Volume per atom of H4CSN2 (Pmc2_1) as a function of pressure

For H4CSN2 (Pmc2_1), the volume per atom depends on the pressure. This search finds the pressure that gives a volume per atom of 8.8 Å³, within 0.1 Å³. The calculations are done with HSE06+D3 in VASP. Calculations are restricted to the settings 0, 1, 2 and 4 GPa.

The first run is at 0 GPa. It gives 10.9 Å³. The current value is too high. It is known that pressure lowers the volume per atom. The search therefore moves to 1 GPa, which gives 10.1 Å³.

Fitting a straight line to the last two runs gives an estimate of 2.6 GPa. The run is made at 2 GPa, the nearest available setting. The result is 9.5 Å³. A straight line through the last two runs reaches the target at about 3.2 GPa. The nearest available setting is 4 GPa. The run at 4 GPa gives 8.8 Å³. The target of 8.8 Å³ is reached within the tolerance. The search stops after four runs.